Which share of Ti replaced by Zr brings the band gap of TiSiO4 (P2) to 4.168 eV? We accept results within 0.010 eV. Each run is done with GPAW 26.7.0 at the PBEsol level. The list of possible settings is fixed: 0, 33.3, 66.7 and 100 %. Runs at other settings are not possible.

Starting point: 33.3 %. This gives 4.147 eV.

This is too low. One run does not show which way to go, so we try 66.7 % next. It gives 4.196 eV. No setting reaches the target of 4.168 eV. The results for 33.3 % and 66.7 % lie on either side of it. Neither is within the tolerance. The closest is 33.3 %, with 4.147 eV. A straight line between the two results reaches the target at about 48 %.